The question is which of 11 crystals that contain gallium has a band gap of 0.4 eV. A tolerance of 0.1 eV is allowed. Each candidate is calculated one at a time with LDA in GPAW. The structures used here come from a relaxation with PBEsol. For every candidate, the mean atomic mass is already known. It is listed below.

| candidate | structure | mean atomic mass (u) |
|---|---|---|
| Ga6Se7 | P2_1/m | 74.70 |
| YAl2GaN4 | P-42m | 33.58 |
| AlGaSbN3 | Cc | 43.41 |
| Mg2Ga3InO8 | R-3m | 35.76 |
| ScGaN2 | Fd-3m | 35.67 |
| GaAlSb2 | P3m1 | 85.06 |
| GaInN2 | P-4m2 | 53.14 |
| Ga3Sb2P | I-4m2 | 80.61 |
| MnGaInTe4 | I-4 | 107.13 |
| Zr3Hf2Ga | P-6m2 | 116.73 |
| Ga2CuSn | Pmm2 | 80.43 |

Among crystals that contain gallium, a higher mean atomic mass mostly goes with a smaller band gap. Earlier results show this. We use it to pick the next candidate.

1. The first calculation is for ScGaN2. It yields 1.3 eV.
2. This is too high. So a crystal with a higher mean atomic mass comes next. That is Ga6Se7, with a mean atomic mass of 74.70 u. It gives 0.0 eV.
3. A straight line through the last two results puts the target at a mean atomic mass of about 62.69 u. Among those left, GaInN2 comes nearest, at 53.14 u. It gives 0.4 eV.

This matches the target of 0.4 eV. The crystal sought is found after three runs.